Using VASP 6.6.1 with PBE, we search for the pressure at which LuAl2BiO6 (P4/mmm) has a lattice parameter c of 3.715 Å, to within 0.003 Å. Runs can be done at 0, 2.5, 5, 7.5 and 10 GPa, but not at any setting in between or beyond.

Our starting point is 5 GPa, which gives 3.699 Å. Physics helps here: pressure usually shortens the lattice parameters. As the current value is too low, we move to 2.5 GPa. The result is 3.713 Å. That falls close enough to 3.715 Å, and the search is done.